It was to be determined at which biaxial strain in the (001) plane the density of states near the Fermi level of Si3Ge3Sn4 (Imm2) comes to 0.115 states/eV per atom within 0.005 states/eV per atom. Calculations were performed with Quantum ESPRESSO 7.5 at the PBEsol level. Calculations can be performed only at the following settings: -4.5, -3, -1.5 and 0 %.

A first calculation was made at 0 %, yielding 0.068 states/eV per atom. A value below the target was obtained in the first run, which used a setting at one end of the range. The search is therefore continued on the one remaining side, with −3 %. The result is 0.118 states/eV per atom. The tolerance is met, and the search is concluded with two runs in total.